Question: which biaxial strain in the (010) plane gives Ni2Pd2Si3Ge (Pm) a volume per atom of 14.091 Å³, to within 0.010 Å³? Runs with the unnamed code at the PBE level settle it. No setting other than -3.6, -2.4, -1.2 and 0 % can be run.

The run at -3.6 % comes first and gives 13.813 Å³. The current value is too low. Stretching a crystal usually gives it more volume, so -1.2 % is the next choice, and it gives 14.034 Å³. The step helped but fell short. A run further on, at 0 %, gives 14.086 Å³. That matches 14.091 Å³ within tolerance, so the search stops here, after three runs.